We are given 16 crystals of three elements and wish to find one whose minimum direct gap lies within 0.200 eV of 8.647 eV. The minimum direct gap is computed for a single candidate at a time, with G0W0@PBE in VASP. It should be borne in mind that the atomic positions and cell shapes come from a prior relaxation with PBE+D3(BJ). Each candidate's mean atomic mass is available in advance, and the values are set out below.

\begin{tabular}{lrr}
\hline
candidate & structure & mean atomic mass (u) \\
\hline
SiPBr & Ima2 & 46 \\
Sn2CO2 & I-4m2 & 56 \\
AlGaO3 & R3m & 29 \\
W4Se5S3 & Pm & 102 \\
TlSbO2 & P4mm & 90 \\
AlClO & Pmmn & 26 \\
MoTeSe & P6\_3mc & 101 \\
LiHO & P4/nmm & 8 \\
ZrMo2O8 & P-3m1 & 37 \\
LiScBr4 & Cmmm & 62 \\
SnSeS & Cc & 77 \\
GaSBr & Pmmn & 61 \\
KNbCl6 & F-43m & 43 \\
Al2SeS & P-3m1 & 41 \\
BiTeF & P6\_3mc & 119 \\
MgSnO3 & P4mm & 38 \\
\hline
\end{tabular}

Previous results for crystals of three elements suggest that a higher mean atomic mass generally accompanies a smaller minimum direct gap. The choice of candidate is guided by this.

1. For the first candidate, LiScBr4, we obtain a minimum direct gap of 4.565 eV.
2. To bring the value up, we move to AlClO, whose mean atomic mass of 26 u is lower. Its result is 8.731 eV.

This is the crystal that meets the target of 8.647 eV, and we stop after two runs.